The minimum direct gap of HfTiO4 (P-4m2) is to reach 2.507 eV, within 0.005 eV, by a suitable choice of pressure. Calculations with PBE in ABINIT 10.8.3 find it. We may compute the crystal at 0, 5, 10 and 20 GPa and at no other setting.

Run 1, at 0 GPa, gives 2.457 eV. Since the first run sat at the end of the range and came out too low, the search can move in one direction only. Step: 5 GPa, giving 2.480 eV. The last two runs, joined by a straight line, meet the target at about 10.9 GPa. At 10 GPa, the nearest setting, the result is 2.506 eV. This lies within the tolerance, so the search ends after three runs.